I now ask what biaxial strain in the (0001) plane brings the strain normal to the plane of Pt2SnS6 (P-31m) to 1.5 %, allowing a tolerance of 0.3 %. To find out, I carried out a series of SevenNet-l3i5+D3(BJ) calculations in SevenNet 0.13.0. Calculations are available only at the following settings: -2, -1, +1 and +2 %.

I started the search at −2 %, where the value comes out as 2.6 %. It is known that a crystal that is stretched in a plane usually gets thinner across it. With the current value too high, this points me towards −1 %, where the result is 1.3 %. With this result inside the tolerance, no further runs are needed. The search took two runs.